### Finding the share of Cu replaced by Ag that gives CuRu (R-3m) the wanted mean nearest-neighbour distance

So here's the problem: for CuRu (R-3m), what share of Cu replaced by Ag gives a mean nearest-neighbour distance of 2.6070 Å, to within 0.0050 Å? We'll work it out with PBEsol calculations in GPAW 26.7.0. We can only run the calculation at a fixed set of settings, namely 0, 25, 50, 75 and 100 %.

Our first setting is 75 %, and it gives 2.6828 Å. That's too high, but one run doesn't tell us which way to go, so we try 100 % next. It gives 2.7114 Å. Using a straight line through the two latest runs, we'd expect the target at about 9 %. We run the nearest setting, 0 %, and get 2.6101 Å. This is close enough to the target of 2.6070 Å, and we can stop.